Choosing the pressure for a desired lattice parameter c in Cd3Te2S (Cm)

This section determines the pressure for which Cd3Te2S (Cm) attains a lattice parameter c of 8.9265 Å, to within 0.0050 Å, using r2SCAN calculations in VASP 6.6.1. It should be kept in mind that the runs are restricted to the settings 0, 0.5, 1 and 2 GPa.

The search begins at 0.5 GPa, where the result is 8.9576 Å. So far the value is too high. Since pressure usually shortens the lattice parameters, the next setting should lie on the side that corrects this, and 2 GPa was chosen. It gave 8.8779 Å. Drawing a straight line through the last two runs places the target near 1.09 GPa. The closest setting that can be used is 1 GPa, and there the result is 8.9296 Å. This is close enough to the target to end the search, which took three runs in total.